Finding the biaxial strain in the (11-20) plane that gives ZnO (wurtzite) the wanted mean nearest-neighbour distance

For ZnO (wurtzite), I'm looking for the biaxial strain in the (11-20) plane that gives a mean nearest-neighbour distance of 2.015 Å ± 0.001 Å, using MACE-MPA-0 in MACE. The settings we could run are -1, 0, +1 and +2 %. Nothing in between was computed.

The first calculation, at +1 %, gives 2.009 Å.
Stretching a crystal usually moves its atoms apart. Given that the value is too low, +2 % is the sensible next setting, and it gives 2.015 Å.
That meets the target of 2.015 Å within the tolerance. The search is finished.